We want to find the biaxial strain in the (100) plane at which ZnAgPt2 (Pmmm) has a volume per atom of 14.6 Å³, give or take 0.1 Å³. The runs use PBEsol in VASP 6.6.1. The set of settings that can be run is fixed to -2, -1, 0, +1 and +2 %.

To begin, we calculate at +1 %. The result is 15.1 Å³. The current result is too high. It is known that stretching a crystal usually gives it more volume, so the search continues with −1 %. This gives 14.8 Å³. From the last two runs, a linear estimate lands at about −2.3 %. The closest setting we have is −2 %. There the value is 14.6 Å³. That is close enough to 14.6 Å³, and the search ends after three runs.